We search 11 crystals of space group P3m1 that contain sulfur for a minimum optical phonon frequency of 88.74 cm⁻¹, within 3.00 cm⁻¹, calculating one candidate after another with r2SCAN+D3(BJ) in GPAW. Earlier calculations provide the mean nearest-neighbour distance for every candidate, listed in the following table.

\begin{tabular}{lr}
\hline
candidate & mean nearest-neighbour distance (Å) \\
\hline
Zn3HgSe2S2 & 2.399 \\
W2Te2SeS & 2.558 \\
LiAlS2 & 2.225 \\
Mg3HgSe2S2 & 2.505 \\
Zn4TeS3 & 2.350 \\
ZnBeS2 & 2.160 \\
Mo2Se3S & 2.485 \\
In4Se3S & 2.610 \\
LiInS2 & 2.398 \\
Al4Se3S & 2.412 \\
ZnHg2Te2S & 2.630 \\
\hline
\end{tabular}

We can use what is known for crystals of space group P3m1 that contain sulfur. In earlier results, those with a larger mean nearest-neighbour distance mostly had a lower minimum optical phonon frequency, so that is how we pick.

The first candidate is Al4Se3S, and its minimum optical phonon frequency comes out as 21.94 cm⁻¹. Too low, which points to a smaller mean nearest-neighbour distance. ZnBeS2, at 2.160 Å, gives 113.89 cm⁻¹. A linear estimate through the last two points suggests a mean nearest-neighbour distance near 2.229 Å. LiAlS2, with 2.225 Å, is the nearest candidate left, and it gives 90.14 cm⁻¹. That is close enough to 88.74 cm⁻¹. This crystal is the answer, and the search took three runs.